Finding the biaxial strain in the (0001) plane that gives PtSnS4 (P3m1) a target density

At what biaxial strain in the (0001) plane does the density of PtSnS4 (P3m1) come to 5.998 g/cm³, within 0.006 g/cm³? To find out, we ran PBE+D3(BJ) calculations in the unnamed code at several settings. The calculations can only be carried out at -0.8, 0, +0.8 and +1.6 %, so the answer has to come from among these settings.

The first run, at 0 %, gives 5.954 g/cm³.

Our current value is too low. Physics points the way here: stretching a crystal usually lowers its density. Following that, we moved to -0.8 % and obtained 5.997 g/cm³. That is close enough to the target of 5.998 g/cm³, and no further runs are needed.